The question is which of 13 crystals of space group Imm2 has a Young's modulus of 67.83 GPa, to within 10.00 GPa. The Young's modulus is calculated for one candidate at a time with PET-OMat-S in UPET 0.3.1.

From earlier work, the mean nearest-neighbour distance of each candidate is as follows.

| candidate | mean nearest-neighbour distance (Å) |
|---|---|
| GaIn4Sb2P3 | 2.6300 |
| CoNiCu2 | 2.4839 |
| GaIn4P5 | 2.5012 |
| Ta4Nb4P7C | 2.4600 |
| In3SbAsP | 2.6823 |
| Co2Ni2PdSi10 | 2.3274 |
| HfTiNbN3 | 2.1751 |
| Cd2HgSeS2 | 2.5971 |
| Si4GeSn5 | 2.5726 |
| MgHg2S3 | 2.5113 |
| Al2GaIn2N5 | 1.9641 |
| B5As2N3 | 1.6612 |
| TiW3N2 | 2.1166 |

For crystals of space group Imm2, earlier data show a lower Young's modulus mostly accompanying a larger mean nearest-neighbour distance. That trend informs which candidate comes next. The calculation for Co2Ni2PdSi10, the first candidate, gives 108.64 GPa. As the result is above the target, the next candidate should have a larger mean nearest-neighbour distance. Ta4Nb4P7C, at 2.4600 Å, comes out at 277.65 GPa. With Ta4Nb4P7C the value moved away from the target rather than towards it, which shows that mean nearest-neighbour distance is not the whole story. The search continues. Since that is too high, In3SbAsP is run next for its larger mean nearest-neighbour distance (2.6823 Å). It gives 58.60 GPa. That matches the target of 67.83 GPa. Search closed after three runs.